Searching crystals of space group C222 for a target minimum optical phonon frequency

Among 16 crystals of space group C222, we seek one whose minimum optical phonon frequency is 135.2 cm⁻¹, within 6.0 cm⁻¹. Calculations with PET-MAD-S 1.6 in UPET 0.3.1 check the candidates one at a time.

Past calculations have worked out the bulk modulus for each of these crystals. The table below collects them.

```
candidate	bulk modulus (GPa)
ZnGa8Pt	70.98
HfNb3Si8	152.44
TiNb2Si6	154.29
In6AsP5	62.92
Ti2WGe6	127.50
NbW2Ge6	159.38
CuAgSn8	51.57
AlGa5Sb6	49.02
Ti2TaVSi8	149.87
Zr3HfO8	176.43
Ta2MoSi6	179.76
Al8Cu3Ru	111.69
Ta2WGe6	150.71
W2MoSi6	200.61
WMo2Si6	186.82
AuPtSn8	54.07
```

The choice follows a trend seen in earlier results for crystals of space group C222. In these crystals, the minimum optical phonon frequency mostly rises with the bulk modulus. A higher bulk modulus usually means a higher minimum optical phonon frequency. The first candidate is In6AsP5. Its minimum optical phonon frequency comes out at 60.2 cm⁻¹. Too low. Ta2WGe6 has a higher bulk modulus, namely 150.71 GPa, so it comes next. It gives 105.2 cm⁻¹. That falls short. Next is Ta2MoSi6, whose bulk modulus is higher at 179.76 GPa. The calculation yields 131.3 cm⁻¹. This is the crystal the search was looking for.